### Search among crystals of three elements for a prescribed volume per atom

Among 12 crystals of three elements, one with a volume per atom of 15.681 Å³, within 0.500 Å³, is sought. The volume per atom is calculated for one candidate at a time at the PET-MAD-S 1.6 level with UPET 0.3.1. The mean atomic mass of each candidate, known beforehand, is listed below.

```
candidate  structure  mean atomic mass (u)
TiZnBr6          R-3                    74
Ba2In2O5        Ima2                    65
Si3Ge2Sn        Imm2                    58
YGaN2          P-4m2                    47
Ge5Sn4C          R3m                    85
CaNi2Ge2      I4/mmm                    61
CdCN2           R-3m                    38
TiNb4N5       I4/mmm                    49
BaSrF4        P4/nmm                    50
Ga4AsP3        P-4m2                    56
Sr3CdF8         C2/m                    44
PtSn3S8         R-3m                    67
```

The choice of candidates is guided by earlier results for crystals of three elements, in which those with a higher mean atomic mass mostly show a larger volume per atom.

Ga4AsP3 is calculated first and gives 20.843 Å³. A lower mean atomic mass is sought next because the value is too high, and Sr3CdF8, with a mean atomic mass of 44 u, gives 15.343 Å³. With this value, the target of 15.681 Å³ is reached, and this crystal was taken as the answer after two runs.